A target band gap among crystals that contain aluminium

Target: a band gap of 2.1 eV, within 0.2 eV, among 13 crystals that contain aluminium. Candidates were calculated one by one with PBE+D3(BJ) in GPAW. The geometries used here come from an earlier relaxation with PBEsol.

The mean atomic mass is already known for each candidate:

\begin{tabular}{lrr}
\hline
candidate & structure & mean atomic mass (u) \\
\hline
AlGaIn2Sb2As2 & Pmm2 & 90 \\
AlAs & NiAs type & 51 \\
AlGa2Bi3 & P-3m1 & 132 \\
AlGa2In2Sb5 & P1 & 100 \\
LaAlGaSb3 & P3m1 & 100 \\
AlGaCu2S4 & I-4 & 44 \\
Al2GaInO6 & R3 & 33 \\
Al3GaO6 & R32 & 25 \\
AlGa5As3N3 & Pm & 54 \\
AlGaIn4Sb4As2 & Cm & 99 \\
AlPO4 & P2\_1 & 20 \\
Al4InSb5 & Cm & 83 \\
AlInO3 & Cm & 38 \\
\hline
\end{tabular}

Earlier results for crystals that contain aluminium suggest that the band gap is mostly smaller where the mean atomic mass is higher, and the search uses this as a guide.

For Al3GaO6, the first candidate, the band gap is 4.8 eV. Too high. A higher mean atomic mass should help, so Al4InSb5 (83 u) comes next, giving 0.8 eV. From the last two runs, a linear estimate points to a mean atomic mass of about 64 u. AlGa5As3N3, with 54 u, is closest among the rest and yields 0.0 eV. With AlGa5As3N3 the result drifted away from the target, against expectation from the mean atomic mass. So the mean atomic mass is not all that counts, and we went on. Since the value falls short, we chose Al2GaInO6, with a lower mean atomic mass of 33 u, and obtained 3.2 eV. Linearly, the target should lie at a mean atomic mass of about 40 u. The nearest remaining crystal is AlInO3 (38 u), which gives 2.1 eV. This crystal matches the target of 2.1 eV, and the search stops.